# The volume per atom of Te (P3_121) as a function of strain along [1-100] under uniaxial stress

Calculations with PBE+D3(BJ) in VASP 6.6.1 serve to establish the strain along [1-100] under uniaxial stress at which Te (P3_121) attains a volume per atom of 31.71 Å³, within 0.04 Å³. The available runs are restricted to the settings -4.5, -3, -1.5 and 0 %.

Starting at 0 %, the calculation returns 32.03 Å³. It is known that stretching a crystal usually gives it more volume. With the present value too high, the appropriate next setting is -3 %, and it gives 31.62 Å³. The target is bracketed by the runs at -3 % and 0 %. The next run, at -1.5 %, gives 31.82 Å³. Neither -3 % nor -1.5 %, which are neighbours among the available settings, gives a result within the tolerance, although the target of 31.71 Å³ lies between them. The nearest is -3 % with 31.62 Å³. Interpolating linearly, the target would be reached at about -2.3 %.

Listed in chronological order, the runs were as follows.

```
strain (%)  volume per atom (Å³)
0                          32.03
-3                         31.62
-1.5                       31.82
```